### Which of the crystals with the Heusler structure reaches the wanted elastic constant C11

Target: an elastic constant C11 of 162.30 GPa ± 3.00 GPa, among 10 crystals with the Heusler structure. Each elastic constant C11 is calculated individually with LDA in GPAW. For each candidate, the volume per atom is already known from previous calculations:

```
candidate  volume per atom (Å³)
MgZnCu2                  12.810
ZrZnCu2                  13.862
Cd2AgAu                  17.462
HfZnCu2                  13.619
HfAlCu2                  14.037
ScGaAg2                  16.503
ScInCu2                  15.136
Ga2CuIr                  13.292
TiZnCu2                  12.398
NaLi2As                  15.533
```

For crystals with the Heusler structure, earlier results link a larger volume per atom to a lower elastic constant C11 in most cases. This trend guides which candidate is tried next. For ScGaAg2, the first candidate, the calculated elastic constant C11 is 124.48 GPa. That is too low, so a crystal with a smaller volume per atom comes next: ScInCu2, with a volume per atom of 15.136 Å³. It gives 162.26 GPa. This crystal matches the target of 162.30 GPa, and the search ends after two runs.